### Finding the share of Se replaced by I at which Hf2TeSe2S (P3m1) reaches a target lattice parameter c

The question: at which share of Se replaced by I does the lattice parameter c of Hf2TeSe2S (P3m1) reach 12.5513 Å, within 0.0080 Å? We answer it with PBE+D3(BJ) calculations in the unnamed plane-wave code. The available settings are 0, 5.56, 12.5 and 25 %. No other values can be run.

Starting at 0 % gives 12.3835 Å. As the first run was made at an end of the range and fell short, there is just one direction left to explore. Trying 12.5 % gives 12.5056 Å. The value moved the right way. It is still short of the target. At 25 %, further on, it is 12.5517 Å. Close enough. The search stops after three runs.

The table lists all runs described above, in the order they were made.

| share replaced (%) | c (Å) |
|---|---|
| 0 | 12.3835 |
| 12.5 | 12.5056 |
| 25 | 12.5517 |